The task is to pick from 13 crystals that contain hafnium the one whose Young's modulus comes within 10.0 GPa of 148.4 GPa. Calculations with PET-OMat-S in UPET 0.3.1 are run for one candidate at a time.

From earlier calculations we have the formation energy for each candidate. These values are shown below.

```
candidate            formation energy (eV/atom)
ZrHfTi2Mo8 (P3m1)                         -0.05
ZrHf2Ti3C2N4 (Amm2)                       -1.50
HfMoN (Pm)                                -0.87
Hf2NbCN2 (Imm2)                           -1.35
Hf2VN3 (P2_1/m)                           -1.53
Hf2Ti4C5 (R-3m)                           -0.70
Hf2Ni8AsP3 (Amm2)                         -0.71
ZrHfTiCN2 (Amm2)                          -1.51
Hf3C2N (Immm)                             -1.34
HfTaNb2N4 (P3m1)                          -1.25
Ba2Mg3ZrHfCo2 (Pm)                         0.12
Hf2NbMo3N6 (P-62m)                        -0.91
HfTiCr2N4 (P2/m)                          -1.12
```

For crystals that contain hafnium, earlier results indicate that formation energy and Young's modulus mostly run against each other. A higher formation energy tends to mean a smaller value of Young's modulus, and we let this steer the search. First we calculate Hf2VN3 and obtain a Young's modulus of 338.9 GPa. This is too high, so we turn to a crystal with a higher formation energy: Hf2Ti4C5, whose formation energy is -0.70 eV/atom. It gives 239.8 GPa. From a linear estimate through the last two results, the target should lie at a formation energy near 0.07 eV/atom. Of the candidates still open, Ba2Mg3ZrHfCo2 at 0.12 eV/atom is nearest. It gives 50.9 GPa. This is too low, so we turn to a crystal with a lower formation energy: ZrHfTi2Mo8, whose formation energy is -0.05 eV/atom. It gives 151.4 GPa. We have therefore found the crystal we were looking for, after four runs in total.